The question addressed here is what pressure gives MnCd4Se5 (R3m) a lattice parameter a of 4.19 Å, within 0.01 Å. It is answered by a sequence of PBEsol calculations in VASP. Calculations are available only at the following settings: 0, 1, 2 and 4 GPa.

The first run, at 0 GPa, gives 4.28 Å. So far the result is too high. It is known that pressure usually shortens the lattice parameters. The search therefore moves to 2 GPa, which yields 4.23 Å. Linear estimation from the two latest results suggests a setting of about 3.6 GPa. The nearest one available, 4 GPa, returns 4.19 Å. With this result inside the tolerance, the search is complete after three runs.